**Finding the thickness of a film with (110) faces that gives AlAs (zinc blende) a target minimum direct gap**

We determine, through calculations with PBE in GPAW 26.7.0, the thickness of a film with (110) faces at which the minimum direct gap of AlAs (zinc blende) equals 2.12 eV within 0.03 eV. Because the runs could be performed only at 4.1, 8.1, 12.2 and 16.2 Å, the search for the wanted value is restricted to these settings.

At 8.1 Å, the initial run gives 1.67 eV. The result lies below the target, and with only one run the direction is unknown, so a second run follows at 16.2 Å, giving 1.60 eV. The direction was wrong, so the next run is placed on the other side, at 4.1 Å, and gives 2.12 eV. That is close enough to the target of 2.12 eV, and the search is complete after three runs.